The task for YSc2Al2N5 (R3m) is to find the biaxial strain in the (0001) plane that brings its mean nearest-neighbour distance to 2.1511 Å, within 0.0020 Å, using r2SCAN calculations in VASP 6.6.1. Runs can be done at -3, -2, -1 and 0 % only.

A first run is made at -2 % and gives 2.1627 Å. Result too high at this point. It is known that stretching a crystal usually moves its atoms apart. Following that, -3 % was tried and gave 2.1504 Å. This meets the tolerance. Search finished.